At which biaxial strain in the (110) plane does the volume per atom of CdTe (zinc blende) come to 34.028 Å³, within 0.040 Å³? We answer this with PBEsol calculations in GPAW. Runs are available at -1, -0.5, 0, +0.5 and +1 % and at no other setting.

We start at 0 % and obtain 33.856 Å³. With the value too low, the study turns to the side that the physics favours, because stretching a crystal usually gives it more volume. It runs +1 % and obtains 34.223 Å³. Drawing a straight line through the last two results places the target near +0.47 %. We take +0.5 %, the nearest setting we can use, and obtain 34.038 Å³. With this the search reaches 34.028 Å³ within the tolerance and stops.

The next table gives each run from the description above in its original order.

| strain (%) | volume per atom (Å³) |
|---|---|
| 0 | 33.856 |
| 1 | 34.223 |
| 0.5 | 34.038 |